Here we search among 9 crystals of space group Fm-3m that contain carbon for a crystal with a bulk modulus of 184 GPa, give or take 5 GPa. Each candidate is calculated separately with PBEsol in VASP.

Before we start, it helps to look at what earlier calculations tell us. The following table gives the mean nearest-neighbour distance for each candidate.

\begin{tabular}{lr}
\hline
candidate & mean nearest-neighbour distance (Å) \\
\hline
Mg2Sc6C & 2.457 \\
Y6GaInC2 & 2.618 \\
Sc6In2CN & 2.411 \\
Zn2Ni6C & 2.008 \\
In2Ni6C & 2.062 \\
Y6AlGaC2 & 2.611 \\
MgSc6CdC2 & 2.461 \\
Sc6InSnC2 & 2.433 \\
Ni6Cu2C & 1.997 \\
\hline
\end{tabular}

For crystals of space group Fm-3m that contain carbon, earlier results suggest that a larger mean nearest-neighbour distance usually goes together with a lower bulk modulus. This gives us a useful hint about which candidate to try next. Our first choice is MgSc6CdC2. Its bulk modulus turns out to be 94 GPa. To bring the value up toward the target, we pick a crystal with a smaller mean nearest-neighbour distance, namely In2Ni6C with 2.062 Å. It yields 183 GPa. This crystal therefore meets the target of 184 GPa within the tolerance, and the search stops after two runs.